## Identifying a crystal with a required effective electron mass among crystals that contain barium

The aim of this search is to identify, among 8 crystals that contain barium, one whose effective electron mass equals 0.85 mₑ to within 0.01 mₑ. Each candidate was calculated individually with GPAW at the revPBE level. All calculations used structures that had been relaxed beforehand with PBEsol.

Earlier calculations provide the minimum direct gap for every candidate. These values are collected in the following table.

```
candidate,minimum direct gap (eV)
BaSrTi2O6 (P4mm),2.319
Ba4ZrTiSn2O12 (I4/mmm),2.289
BaCaCu4O4 (I-4m2),1.699
Ba2ZrHfO6 (P4/mmm),3.566
Ba2SrTi3O9 (Cmmm),2.027
BaSrZrPbO6 (F-43m),2.653
BaCu4PbO4 (I-4m2),1.619
Ba3SnS5 (I4/mcm),1.691
```

Earlier results for crystals that contain barium show that those with a larger minimum direct gap mostly have a smaller effective electron mass, and this trend was used to guide the choice of candidates. The first candidate is Ba3SnS5, for which the effective electron mass comes out at 0.71 mₑ. As the result falls short of the target, we turned to BaCu4PbO4, whose minimum direct gap is smaller (1.619 eV). The calculated value is 0.85 mₑ. The search is thus completed with BaCu4PbO4, whose value of 0.85 mₑ meets the target, after two runs.